Target: a lattice parameter a of 3.685 Å ± 0.005 Å for Co2PdRuSi8 (Pmmm). Setting varied: pressure. Method: PBEsol, run in the unnamed code. Only the settings 0, 4, 8, 12 and 16 GPa are available for runs.

The search starts at 4 GPa, which gives 3.738 Å. The result so far is too high. As pressure usually shortens the lattice parameters, the search moves to 8 GPa, which yields 3.710 Å. The last two runs give a linear estimate of about 11.6 GPa. At 12 GPa, the nearest available setting, the result is 3.685 Å. This lies within the tolerance of the target, so no further run is needed. Total: three runs.

The table lists every run, in order of execution.

```
pressure (GPa),a (Å)
4,3.738
8,3.710
12,3.685
```